The goal is the biaxial strain in the (010) plane at which GeSn3O8 (C2/m) has a minimum direct gap of 0.541 eV, to within 0.010 eV. Each run uses LDA in CP2K. PBEsol was used for the relaxation that preceded these calculations. The choice of setting is limited to 0, +1.5, +3 and +4.5 %.

The first setting tried is 0 %. It yields 0.658 eV. The result is too high, and the first run sat at the edge of the range. So only one direction is left. Running +1.5 % gives 0.542 eV. With 0.542 eV, the run at +1.5 % meets the target of 0.541 eV. In total, two runs were needed.